# Searching crystals with the cubic Laves structure for a given density

The task is to find, among 11 crystals with the cubic Laves structure, one with a density of 1.6 g/cm³ ± 0.4 g/cm³. The candidates are calculated one after another with PBE in VASP 6.6.1.

The following table gives the known mean atomic mass of every candidate.

| candidate | mean atomic mass (u) |
|---|---|
| BeAl2 | 21.0 |
| YbNi2 | 96.8 |
| Zr2Nb | 91.8 |
| V2Ir | 98.0 |
| BBi2 | 142.9 |
| Zr2Ge | 85.0 |
| La2Os | 156.0 |
| Cu2Os | 105.8 |
| Co2Bi | 108.9 |
| MgH2 | 8.8 |
| Ca2Sc | 41.7 |

Earlier results for crystals with the cubic Laves structure show that those with a higher mean atomic mass mostly have a higher density. This guides the choice of candidates. The first candidate is Co2Bi. Its density comes out as 11.2 g/cm³. The result is above the target. The next candidate should have a lower mean atomic mass, and MgH2 (mean atomic mass 8.8 u) gives 1.7 g/cm³. This crystal is the one sought, and the search ends.